To find out at which biaxial strain in the (001) plane the in-plane stress of HfTi3C2N2 (Pmmm) equals -5.9 GPa within 0.6 GPa, a series of PBEsol runs was made in SIESTA. Runs exist for -1, -0.5, +0.5 and +1 % and for no other settings.

The search begins at -0.5 %, with a result of -3.1 GPa.

So far the result is too high. We know that more stretching needs more tensile stress, so the search moves to -1 %. That run gives -6.3 GPa. That counts as a match for the target, and the search ends here after two runs.